### MoSi2 (I4/mmm): reaching a target c-axis product of resistivity and mean free path by varying the pressure

Target: a c-axis product of resistivity and mean free path of 36.93 ×10⁻¹⁶ Ω m² for MoSi2 (I4/mmm), within 0.20 ×10⁻¹⁶ Ω m². The pressure is varied. Runs use PBEsol in GPAW 26.7.0. Runs are available only at 0, 3, 6 and 12 GPa.

At 3 GPa, the first run gives 40.31 ×10⁻¹⁶ Ω m². The value is above the target. With one run the direction is not known, so the second run is at 12 GPa. Result: 36.88 ×10⁻¹⁶ Ω m². This meets the target of 36.93 ×10⁻¹⁶ Ω m². No further runs.